Here we search for the strain along [001] under uniaxial stress that brings the volume per atom of GeSnO4 (Cmmm) to 10.83 Å³, to within 0.01 Å³. Each trial is a calculation with PBEsol in GPAW. Only -3, -1.5, 0, +1.5 and +3 % are available as settings for the runs, and any answer must be chosen from among them.

To get started, we calculate at 0 % and obtain 10.78 Å³. With a value that is too low, we can use what physics tells us to pick the next setting. In this case stretching a crystal usually gives it more volume, which points toward +1.5 %, and that setting gives 10.83 Å³. This is close enough to 10.83 Å³ to count as a match, so no further runs are needed. In total we made two runs.